## Density of states near the Fermi level of Sc2GaBi3 (P-6m2) as a function of biaxial strain in the (11-20) plane

For Sc2GaBi3 (P-6m2), I searched for the biaxial strain in the (11-20) plane that gives a density of states near the Fermi level of 0.672 states/eV per atom, within 0.005 states/eV per atom. The runs used PBE in CP2K. I can only run it at -2.25, -1.5, -0.75 and 0 %.

At 0 %, the first result is 0.699 states/eV per atom. Since the first run already used a setting at the end of the range, there was nowhere to go but back. Its value had been too high. I moved to −1.5 %. That run gives 0.639 states/eV per atom. A linear estimate through the last two runs points to about −0.67 %. −0.75 % is the nearest setting available, and it gives 0.671 states/eV per atom. That is within the tolerance, so the search stops here.